At what biaxial strain in the (001) plane does the volume per atom of BeAg2SnSe4 (I-42m) come to 24.68 Å³, within 0.03 Å³? This is settled by calculations with VASP using r2SCAN. Because runs can be performed only at -1, 0, +1 and +2 %, the discussion that follows is confined to these settings.

The opening run is made at 0 % and returns 24.47 Å³. The result so far was too low, and since stretching a crystal usually gives it more volume, the next run used +2 %, which gave 24.88 Å³. A linear estimate based on the two latest runs gives roughly +1.0 %, and the calculation at the closest available setting, +1 %, returns 24.68 Å³. As this result falls within the tolerance around the target of 24.68 Å³, the search stopped at this point.